## Searching films with (100) faces for one with the wanted work function

The question was which of 14 films with (100) faces has a work function of 4.89 eV, to within 0.05 eV. I calculated the work function for one candidate at a time with PBEsol in VASP. Earlier calculations already give us the mean nearest-neighbour distance for every candidate, listed here:

| candidate | crystal structure | film | mean nearest-neighbour distance (Å) |
|---|---|---|---|
| OsB2(100) | Pmmn | 5.7 Å | 1.864 |
| Co2NiSi6(100) | Immm | 7.5 Å | 2.298 |
| TaW(100) | Cmmm | 11.2 Å | 2.696 |
| Ti2AlPt2As(100) | Pmn2_1 | 7.7 Å | 2.489 |
| NiPtSiGe(100) | Pmn2_1 | 8.7 Å | 2.344 |
| InCu3O2(100) | P2 | 13.6 Å | 1.902 |
| Sc2AlIn2N5(100) | C2/m | 9.1 Å | 2.112 |
| TiAg(100) | P4/nmm | 8.6 Å | 2.732 |
| Al6Co(100) | I4/mmm | 5.6 Å | 2.572 |
| TiW2(100) | Fmmm | 7.8 Å | 2.586 |
| RuWO4(100) | Cmmm | 10.2 Å | 1.921 |
| PtGe2(100) | Pnnm | 8.6 Å | 2.459 |
| WMo(100) | Cmmm | 9.4 Å | 2.642 |
| W5Si5Ge3C2(100) | – | 8 Å, C at the surface | 2.378 |

Earlier results for films with (100) faces show that those with a larger mean nearest-neighbour distance mostly have a smaller work function, and I used that to guide the choice. The first candidate was Al6Co(100), with a work function of 4.21 eV. The value falls short, which calls for a smaller mean nearest-neighbour distance. Co2NiSi6(100), with 2.298 Å, gave 5.07 eV. Fitting a straight line to the last two results gives a mean nearest-neighbour distance of 2.355 Å or so for the target. Among the rest, NiPtSiGe(100) is closest at 2.344 Å, and its value came to 4.88 eV. This crystal fits the target, so no further candidates needed checking.